Screening crystals that contain copper by formation energy

The aim is to find, among 8 crystals that contain copper, one whose formation energy is −0.129 eV/atom within 0.010 eV/atom. Candidates are done one at a time, with PBE in GPAW.

The mean atomic mass of each candidate is already known:

```
candidate          mean atomic mass (u)
NiCu4 (C2/m)                       62.6
Co2Cu4PdPt (P4mm)                  84.2
Cu2BiSb (P-6m2)                   114.5
Cu3Ru (Fm-3m)                      72.9
In2CuAg3Sn2 (Pm)                  106.8
Al5CuAg (P-6m2)                    43.8
Al8Cu3Rh (C2)                      42.5
AlInCu2O4 (C2/m)                   41.6
```

In crystals that contain copper, mean atomic mass and formation energy mostly rise together, according to earlier results. So a higher mean atomic mass points to a higher formation energy. This guides the choice.

The first candidate is NiCu4. Its formation energy comes out at 0.010 eV/atom.

That is too high. The next candidate has a lower mean atomic mass. It is Al5CuAg, at 43.8 u, and it gives −0.016 eV/atom.

The value is too high. So the next pick is AlInCu2O4, whose mean atomic mass is lower, at 41.6 u. It gives −1.510 eV/atom.

That is too low. The next candidate has a higher mean atomic mass. It is Al8Cu3Rh, at 42.5 u, and it gives −0.293 eV/atom.

After four runs, the search stops here. The wanted crystal should have a mean atomic mass from 42.5 u to 43.8 u. This follows from the results so far and the search rule. No remaining candidate lies in that window. The closest result was for Al5CuAg, with −0.016 eV/atom.